A crystal with a chosen density from among crystals that contain nickel

Among 10 crystals that contain nickel, we look for one whose density comes to 7.146 g/cm³ within 0.200 g/cm³, calculating the density with PET-OMat-S in UPET for one candidate after another.

The mean atomic mass is already known for every candidate and is listed in the table below.

| candidate | mean atomic mass (u) |
|---|---|
| AlNi (P4/nmm) | 43 |
| Co3Ni5B4 (Amm2) | 43 |
| Sc2NiSe4 (spinel) | 66 |
| Mn2Co5Ni (P4/mmm) | 58 |
| InNiAuSn (P3m1) | 122 |
| NbNiSi2 (I-4m2) | 52 |
| TiNiGe (Pnma) | 60 |
| Co9Ni2Pt (P4/mmm) | 70 |
| NiCu (C2/m) | 61 |
| MnFe5CoNi (P4/mmm) | 56 |

Among crystals that contain nickel, a higher mean atomic mass has mostly gone together with a higher density in earlier results. The search makes use of this tendency.

A first calculation, for NiCu, gives 9.072 g/cm³. Since the result exceeds the target, we turn to a lower mean atomic mass and take AlNi, with 43 u, which gives 5.643 g/cm³. On a linear estimate from the last two results, the target corresponds to a mean atomic mass of roughly 51 u. The closest remaining candidate is NbNiSi2, at 52 u, which yields 6.340 g/cm³. A linear estimate through the last two points gives a mean atomic mass of about 62 u for the target. The remaining candidate closest to this is TiNiGe, with 60 u, and the calculation gives 7.086 g/cm³. This meets the target 7.146 g/cm³ within the tolerance, and the search among the crystals concludes after four runs.